Target: a density of 6.2 g/cm³, within 0.4 g/cm³. Candidates: 13 crystals of space group R-3m. Method: PET-OMat-S in UPET, one calculation per candidate. Already known for all candidates is the mean atomic mass, listed below.

| candidate | mean atomic mass (u) |
|---|---|
| Hf2Ta3C5 | 96 |
| W2N | 127 |
| Ti2Fe4SnC | 56 |
| Pb5Te2Se3 | 153 |
| MnCo2Ni2 | 58 |
| ZrGeN2 | 48 |
| Zr2Hf2TiN5 | 66 |
| Nb4Te3 | 108 |
| AuAsO2 | 76 |
| Si7C | 26 |
| SiB4 | 14 |
| Ge5Se4S | 71 |
| HfTi6C7 | 39 |

For crystals of space group R-3m, earlier data suggest the mean atomic mass and the density mostly rise together: a higher mean atomic mass usually means a higher density. This steers the search. First up is MnCo2Ni2, which gives 8.9 g/cm³. That is too high, so a crystal with a lower mean atomic mass is next: Si7C, whose mean atomic mass is 26 u. It gives 2.3 g/cm³. Joining the last two results with a straight line suggests a mean atomic mass near 45 u. Among those left, ZrGeN2 is nearest with 48 u. It comes out at 6.0 g/cm³. This is the crystal we were looking for, found after three runs.